## Which of the crystals of space group C2/c meets the band gap requirement

This memo describes a search among 11 crystals of space group C2/c for a crystal whose band gap is 4.6 eV, within 0.2 eV. Each candidate is calculated in turn with PBEsol in VASP 6.6.1. Earlier calculations give the formation energy of each candidate, as listed below.

| candidate | formation energy (eV/atom) |
|---|---|
| NaSbO2 | −1.569 |
| InAgO | −0.331 |
| CdSe2O5 | −0.955 |
| CeHfO4 | −3.554 |
| NaTaGeO5 | −2.374 |
| RbSbO2 | −1.580 |
| SrC2N2O2 | −1.173 |
| KSbO2 | −1.598 |
| LuScSi2O7 | −3.278 |
| GdNbSe4 | −1.114 |
| InCuO | −0.458 |

Among crystals of space group C2/c, a higher formation energy has mostly gone together with a smaller band gap in earlier results, and the search uses this to choose the next candidate.

We start with KSbO2, which gives 1.8 eV. This is too low, so the next candidate has a lower formation energy: LuScSi2O7, whose formation energy is −3.278 eV/atom. It gives 4.5 eV. The result lies within the tolerance, which makes this the crystal the search set out to find.